We have 12 crystals of space group I-4m2 and want one whose Young's modulus is 92 GPa, give or take 3 GPa. The Young's modulus is calculated with PET-OMat-S in UPET 0.3.1, one candidate at a time. The table below collects the volume per atom of each candidate, taken from earlier calculations.

| candidate | volume per atom (Å³) |
|---|---|
| SrZnPdGe2 | 20.3 |
| CaFeCoP2 | 14.4 |
| CaMnFeP2 | 14.7 |
| Ga3In5Sb8 | 34.1 |
| LaCoCuGe2 | 17.9 |
| MgCu4O5 | 11.7 |
| Al2InSb2As | 29.7 |
| SrNiCuAs2 | 18.3 |
| CeFeCoP2 | 14.9 |
| AlGa2AsP2 | 21.8 |
| GaIn2SbAs2 | 29.8 |
| BaCoCuAs2 | 20.8 |

We lean on earlier results for crystals of space group I-4m2, in which a larger volume per atom mostly goes together with a lower Young's modulus.

Our first calculation, for BaCoCuAs2, gives 72 GPa.

Too low. Going to a smaller volume per atom, we tried LaCoCuGe2 (17.9 Å³) and got 131 GPa.

A linear estimate from the last two results points to a volume per atom near 19.8 Å³. The nearest remaining candidate is SrZnPdGe2 (20.3 Å³), which gives 76 GPa.

A straight line through the last two results puts the target at a volume per atom of about 19.6 Å³. Of the candidates left, SrNiCuAs2 comes closest, with 18.3 Å³, and it gives 90 GPa.

That does it. SrNiCuAs2 gives 90 GPa, which meets the target of 92 GPa, after four runs in total.